## A search of crystals of space group Imm2 for a given net spin moment per atom

Exercise: which of 12 crystals of space group Imm2 has a net spin moment per atom of 0.18 μB, within 0.03 μB? The net spin moment per atom is calculated one candidate at a time with r2SCAN in VASP 6.6.1. All structures had been relaxed with PBE before these calculations were made. Values of density of states near the Fermi level for the candidates, known from earlier calculations, are given in the table.

```
candidate   DOS within 0.2 eV of the Fermi level (states/eV per atom)
CoNiCu                                                           1.01
Zn2CrTe3                                                         0.40
SrRu2PbO6                                                        0.28
ZrTi2TaVN5                                                       0.45
CoCuRu                                                           0.89
MnCrSe2                                                          0.52
CoIrRu                                                           1.04
TaCrN2                                                           0.34
Sr2IrS2O2                                                        0.26
SrCaRu2O6                                                        0.30
HfVAsP                                                           0.33
BaSrRu2O6                                                        0.27
```

Earlier results for crystals of space group Imm2 show that those with a higher density of states near the Fermi level mostly have a larger net spin moment per atom. This guides the choice of the next candidate.

A first calculation, for CoIrRu, yields a net spin moment per atom of 0.45 μB. The result exceeds the target. We therefore choose CoCuRu, whose density of states near the Fermi level is lower (0.89 states/eV per atom), and obtain 0.97 μB. The result for CoCuRu moved away from the target, against the rule of thumb. The density of states near the Fermi level is therefore not the only factor. The search continues. Since the result lies above the target, the next candidate should have a lower density of states near the Fermi level. This is ZrTi2TaVN5, with 0.45 states/eV per atom, and its calculation gives 0.17 μB. This is the required crystal. The search took three runs.